## Finding the strain along [0001] under uniaxial stress that gives Ni2Cu3 (R-3m) a desired density

For Ni2Cu3 (R-3m), the strain along [0001] under uniaxial stress is sought at which its density comes to 8.73 g/cm³, within 0.01 g/cm³, by means of EAM calculations performed with LAMMPS. Calculations are available only at 0, +1, +2 and +3 %, so the answer can be given only in terms of these settings.

The first setting tried is +1 %, which gives 8.83 g/cm³. The value obtained so far is too high, and since stretching a crystal usually lowers its density, the next run was placed at +2 %, which gave 8.78 g/cm³. From a straight line through the last two results, the target should be reached at about +3.0 %, and the run at the nearest available setting, +3 %, yields 8.73 g/cm³. Since this agrees with the target of 8.73 g/cm³ within the tolerance, no further runs are needed.